We are looking among 13 crystals of space group C2/m for one with a mean nearest-neighbour distance of 2.1956 Å, give or take 0.0300 Å. Each candidate is calculated separately with r2SCAN in GPAW. For all candidates the mean atomic mass is known in advance:

| candidate | mean atomic mass (u) |
|---|---|
| TiNbSi4 | 42.19 |
| Cr2Mo2C3 | 47.42 |
| HfNbRe2 | 160.95 |
| Na2Cu4S3 | 44.04 |
| W3MoSi6Ge2 | 80.10 |
| FeCoW4B4 | 89.34 |
| Nb2Mo3 | 94.73 |
| TiMo | 71.91 |
| ZrTi2MoSi4 | 49.41 |
| ZrTi2MoC4 | 41.37 |
| CdBiS2Br | 93.08 |
| Li2YScS4 | 34.50 |
| V2ZnO6 | 29.25 |

Earlier results for crystals of space group C2/m show that those with a higher mean atomic mass mostly have a larger mean nearest-neighbour distance. We use this to choose the next candidate.

1. For TiMo, the first candidate, the mean nearest-neighbour distance is 2.6029 Å.
2. Too high. We move to a lower mean atomic mass and take V2ZnO6, with 29.25 u, which gives 1.7361 Å.
3. From the last two results, a straight line gives a mean atomic mass of about 51.86 u. Closest among the rest is ZrTi2MoSi4 at 49.41 u, which gives 2.5191 Å.
4. Fit a straight line to the last two results and the target falls at a mean atomic mass of roughly 41.08 u. We take ZrTi2MoC4, with 41.37 u, and get 2.1780 Å.

With 2.1780 Å, ZrTi2MoC4 is within range of 2.1956 Å. That took four runs.